Tuning the lattice parameter a of TiSe2 (single layer) by share of Ti replaced by Zr

I now ask what share of Ti replaced by Zr brings the lattice parameter a of TiSe2 (single layer) to 3.59 Å, allowing a tolerance of 0.01 Å. To find out, I carried out a series of RPBE calculations in the unnamed code. The available data are limited to the settings 0, 33.3, 66.7 and 100 %.

I started the search at 66.7 %, where the value comes out as 3.76 Å. As the value is too high and its dependence on the setting is not yet known, I made a second run at 100 %. It gives 3.84 Å.

The last step went the wrong way, so I turned to 33.3 %, on the other side. This gives 3.68 Å. That step was in the right direction but too short. The next run, further on at 0 %, gives 3.59 Å. That is close enough to 3.59 Å, and the search is complete.